Selecting one of the crystals of space group Cm by its Young's modulus

The target is a Young's modulus of 49.87 GPa with a tolerance of 9.00 GPa, among 11 crystals of space group Cm. Calculations use PET-OMAD-S+D3(BJ) in UPET, one candidate at a time.

The volume per atom of every candidate is known from earlier calculations and listed below.

| candidate | volume per atom (Å³) |
|---|---|
| MgZnCd2S4 | 22.090 |
| Al3Ga2InAs3P3 | 21.688 |
| Si5PbC6 | 11.260 |
| YSc2Al2N5 | 10.498 |
| AlB5P3N3 | 11.673 |
| GaInBN3 | 10.203 |
| Sc5GaIn2N8 | 11.031 |
| ScAlIn2N4 | 13.521 |
| ScAl4InN6 | 11.546 |
| MoTeSe | 20.805 |
| Y4ScInN6 | 13.196 |

The choice follows a trend from earlier results for crystals of space group Cm: where the volume per atom is larger, the Young's modulus is mostly lower. Sc5GaIn2N8 is calculated first and gives 319.63 GPa. To bring the value down, the next choice has a larger volume per atom: MgZnCd2S4, with 22.090 Å³, giving 51.09 GPa. That matches the target of 49.87 GPa, and the search among the crystals stops here.